For Cs2AgBiBr6 (Fm-3m), which pressure brings the width of the top valence band to 0.68 eV? We accept a result within 0.08 eV. Calculations are done with PBE, using the unnamed code. Only -2, -1, 0, 1.8, 4.2, 9 and 18 GPa can be used as settings.

First run: 0 GPa. Result: 1.06 eV. The result lies above the target. To see which way to move, we run at 4.2 GPa. The value there is 1.48 eV. The last two runs define a straight line. It meets the target at roughly -3.8 GPa. At -2 GPa, the nearest setting, we get 0.63 eV. The tolerance is met, and no further run is needed.